## Tuning the lattice parameter b of Sb2As2Te5Se (single layer) by share of Te replaced by S

At which share of Te replaced by S does the lattice parameter b of Sb2As2Te5Se (single layer) come to 7.0767 Å? The answer is found by calculations with PBEsol in VASP. A deviation of up to 0.0200 Å is accepted. Only the settings 0, 20, 60, 80 and 100 % are available for runs.

At 100 %, the first run gives 6.5822 Å. With 80 %, the second run gives 6.6575 Å. It is chosen because the first run, made at the end of the range, gave a value that is too low. Only one side of the range was left to search. More change in the same direction is needed. The next run uses 60 %. It yields 6.6838 Å. The change moved the value toward the target without reaching it. The next run continues in the same direction, at 20 %. It gives 6.9941 Å. Fitting a straight line to the last two runs gives an estimate of 9 %. The run is made at 0 %, the nearest available setting. The result is 7.0808 Å. The result matches the target of 7.0767 Å within the tolerance. No further runs are needed.

The table that follows gives all runs in the sequence in which they were carried out.

\begin{tabular}{lr}
\hline
share replaced (\%) & b (Å) \\
\hline
100 & 6.5822 \\
80 & 6.6575 \\
60 & 6.6838 \\
20 & 6.9941 \\
0 & 7.0808 \\
\hline
\end{tabular}